## Finding the pressure that gives TiO2 (P4_2/mnm) the wanted volume per atom

Question: at which pressure does TiO2 (P4_2/mnm) reach a volume per atom of 9.920 Å³, to within 0.010 Å³? The answer comes from Buckingham calculations run in LAMMPS. Runs exist for 0, 2.5, 5 and 7.5 GPa and for no other settings.

We start at 0 GPa, which gives 10.122 Å³. The value so far is too high. Since pressure lowers the volume per atom, the next setting to try is 5 GPa, which gives 9.921 Å³. That result is within the tolerance, which ends the search.